## The biaxial strain in the (010) plane at which Ta2NbVO8 (Cmmm) reaches the wanted maximum atomic spin moment

You wanted to know what biaxial strain in the (010) plane brings the maximum atomic spin moment of Ta2NbVO8 (Cmmm) to 1.653 μB, give or take 0.008 μB. I ran PBEsol calculations in Quantum ESPRESSO to find out. The calculations can only be run at -3, -2, -1 and 0 %.

Starting at 0 %, I obtained 1.677 μB. The first run used a setting at one end of the range, and its result was too high. That leaves only the settings on one side, so I tried -2 % next, which gave 1.566 μB. Since the target falls between what -2 % and 0 % gave, I did a run at -1 %, which lies between the two, and got 1.635 μB. So the search ends without a match. The target, 1.653 μB, falls between the results for the neighbouring settings -1 % and 0 %, and neither is within the tolerance. The closest result is 1.635 μB, for -1 %. On a straight line between the two, the target would be met at about -0.6 %.